### Selecting from crystals of space group Fmm2 that contain oxygen by band gap

The aim is to find which of 9 crystals of space group Fmm2 that contain oxygen has a band gap of 6.02 eV, within 0.10 eV. The band gap is calculated for one candidate at a time with r2SCAN in GPAW.

For each candidate, the mean atomic mass is available in advance:

```
candidate  mean atomic mass (u)
Lu3GeN3O2                  74.6
ZrSi3O8                    25.3
HfSi2SnO8                  40.1
Si3CO8                     18.7
HfSi3O8                    32.6
Si3SnO8                    27.6
TiSi3O8                    21.7
Y3GeN3O2                   45.9
Si3GeO8                    23.7
```

The candidates are crystals of space group Fmm2 that contain oxygen. For such crystals of space group Fmm2 that contain oxygen, earlier results link a higher mean atomic mass with a smaller band gap in most cases. The choice relies on this link.

Starting with Si3GeO8, the result is 5.56 eV.

To bring the value up, Si3CO8 is calculated next, with a lower mean atomic mass of 18.7 u. It yields 6.05 eV.

This is within the tolerance. The search ends after two runs with this crystal.